# Finding the biaxial strain in the (001) plane that gives AlB2PN2 (I-4m2) a chosen minimum direct gap

For AlB2PN2 (I-4m2), we want the biaxial strain in the (001) plane that gives a minimum direct gap of 1.22 eV within 0.01 eV. Calculations with LDA in SIESTA settle this. The set of possible settings is limited to -2.4, -1.2, 0, +1.2 and +2.4 %.

At 0 %, the first result is 1.17 eV. We are below the target and cannot yet tell which way to move, so we run at +2.4 %. The result is 1.27 eV.

A linear estimate from the last two runs puts the target near +1.2 %. We run at +1.2 %, the closest setting available, and get 1.22 eV. That is close enough to the target of 1.22 eV, and the search stops.